A search was made for the biaxial strain in the (110) plane at which the minimum direct gap of BaZrO3 (cubic perovskite) equals 3.10 eV to within 0.01 eV, using PBE as implemented in VASP. Only the settings 0, +0.8, +1.6 and +2.4 % can be examined, as the runs are restricted to these values.

The search begins at 0 %, where the value is 3.40 eV. With the first run placed at one end of the range of settings and its result too high, the remaining candidates all lay on one side, and the following run, at +1.6 %, gave 3.20 eV. From the last two runs, a linear estimate puts the target at roughly +2.40 %. The closest setting that can be used is +2.4 %, where the value is 3.10 eV. This lies within the tolerance, and the search ended there.